Target: a shear modulus of 31.8 GPa, tolerance 2.0 GPa, among 8 crystals that contain calcium. The calculations use PBEsol in GPAW and treat one candidate at a time. From earlier calculations, the candidates have the following formation energies:

```
candidate              formation energy (eV/atom)
CaIn2Te4 (I-4)                             -0.571
CaLi4MgSi2 (R3m)                           -0.237
CaHfSO2 (P4/mmm)                           -2.682
CaMgSi2O6 (R-3)                            -2.837
CaAuSb (half-Heusler)                      -0.836
CaTi2PbO6 (Pmm2)                           -2.774
CaCdF4 (Cmmm)                              -3.002
Ca3BiN (Pm-3m)                             -1.100
```

For crystals that contain calcium, earlier results link a higher formation energy to a lower shear modulus in most cases. The search uses this to pick candidates.

The candidate CaIn2Te4 goes first and gives 6.6 GPa.

The result stays under the target. The next candidate, Ca3BiN, has a lower formation energy (-1.100 eV/atom) and gives 50.7 GPa.

The linear estimate from the last two results is a formation energy of about -0.873 eV/atom. The nearest remaining candidate is CaAuSb, at -0.836 eV/atom, which gives 31.5 GPa.

The result matches the target of 31.8 GPa within the tolerance. This is the crystal the search looks for.